**Finding the biaxial strain in the (001) plane that gives PbTiO3 (Amm2) a desired volume per atom**

The question addressed here is at which biaxial strain in the (001) plane the volume per atom of PbTiO3 (Amm2) reaches 12.700 Å³, within 0.030 Å³, and it is answered by PBE calculations in ABINIT. Calculations are available only at -2, -1, 0, +1 and +2 %, so the answer can be given only in terms of these settings.

Starting at −1 %, the first run returns 12.843 Å³. The present value is too high. Given that stretching a crystal usually gives it more volume, the appropriate step is towards −2 %, and the run at that setting returned 12.686 Å³. Since this agrees with the target of 12.700 Å³ within the tolerance, no further runs are needed. By interpolation between the runs, a value of exactly 12.700 Å³ corresponds to a setting of about −1.91 %.